This section determines the pressure at which ZnPbSeS (P3m1) attains an effective electron mass of 0.669 mₑ, with a tolerance of 0.005 mₑ. All runs use WC in SIESTA. The settings open to calculation are 0, 2, 4 and 6 GPa.

Starting at 0 GPa, we obtain 0.715 mₑ.

With the first run at the edge of the range and its value too high, one side of the range is closed. The next run is at 4 GPa. Its value is 0.625 mₑ.

A linear estimate from the last two runs puts the target near 2.0 GPa. We run at 2 GPa, the closest available setting, and obtain 0.667 mₑ.

The tolerance is satisfied. The search therefore ends.